At which biaxial strain in the (001) plane does the maximum zone-centre phonon frequency without LO shift of ZnCdTe2 (P-4m2) reach 169.77 cm⁻¹, within 0.50 cm⁻¹? This was determined by LDA calculations in VASP 6.6.1. Only the following settings can be computed: 0, +1.2, +2.4 and +3.6 %.

A first calculation at +2.4 % gives a value of 172.14 cm⁻¹. Being above the target, the first value does not by itself indicate how to proceed, so +1.2 % is tried next and gives 176.01 cm⁻¹. Fitting a straight line to the two most recent points suggests about +3.1 %. The closest setting that can be used is +3.6 %, where the result is 169.83 cm⁻¹. This agrees with the target of 169.77 cm⁻¹ within the tolerance, and the search ends after three runs.